Finding a crystal with a wanted maximum atomic spin moment among crystals that contain cadmium

The task is to pick from 12 crystals that contain cadmium the one whose maximum atomic spin moment is 5.6 μB, to within 0.2 μB. Each candidate in turn is calculated with r2SCAN, using the unnamed code. The geometries come from an earlier relaxation with PBEsol.

Earlier calculations give the density of states near the Fermi level of each candidate:

| candidate | structure | DOS within 0.2 eV of the Fermi level (states/eV per atom) |
|---|---|---|
| CdCoPb2O4 | P4/mmm | 0.5 |
| GdCd | CsCl type | 0.6 |
| MnCdBi2 | P4/nmm | 0.6 |
| Cd2MoSiO6 | Fm-3m | 0.3 |
| LuVCd | I4mm | 0.5 |
| Cd2Co3Ni3N2 | Pmmm | 0.5 |
| NdCdPd | P-62m | 1.3 |
| SmCdPd | P-62m | 1.9 |
| CdCoO2 | R-3m | 1.0 |
| Cd2Co3Ni3N2 | P4mm | 0.5 |
| Cd2Co3Ni3N2 | P-4m2 | 0.5 |
| SrCdRuO4 | I4mm | 0.2 |

For crystals that contain cadmium, earlier results show that a higher density of states near the Fermi level mostly goes with a larger maximum atomic spin moment. This guides the choice.

Starting with Cd2MoSiO6, we obtain 1.0 μB.

This lies below the target. We move to a higher density of states near the Fermi level and pick NdCdPd (1.3 states/eV per atom). It gives 3.4 μB.

That is too low. So we take a crystal with a higher density of states near the Fermi level: SmCdPd, at 1.9 states/eV per atom. It gives 5.7 μB.

This crystal fits. No further candidate is needed.